This section shows how the pressure needed for a Fermi velocity of 8.35 ×10⁵ m/s in Mo (bcc) can be found by calculation. We accept a deviation of 0.01 ×10⁵ m/s and use r2SCAN in VASP 6.6.1. Only the settings 0, 2.5, 5 and 7.5 GPa are available for the calculations.

We begin at 0 GPa and obtain 8.26 ×10⁵ m/s. With the first run at an end of the range and its result too low, the remaining candidates lie on one side. 2.5 GPa is run next and gives 8.32 ×10⁵ m/s. The last step went in the right direction but not far enough, so we go further, to 5 GPa. This gives 8.39 ×10⁵ m/s. At this stage we have tried the neighbouring settings 2.5 GPa and 5 GPa. The target of 8.35 ×10⁵ m/s lies between their results, but neither falls within the tolerance, so the search stops here. The nearest result belongs to 2.5 GPa and equals 8.32 ×10⁵ m/s. A linear estimate places the target at roughly 3.6 GPa.

To close this part, the runs are shown once more in a single table, in the order in which they were done.

| pressure (GPa) | mean Fermi velocity (×10⁵ m/s) |
|---|---|
| 0 | 8.26 |
| 2.5 | 8.32 |
| 5 | 8.39 |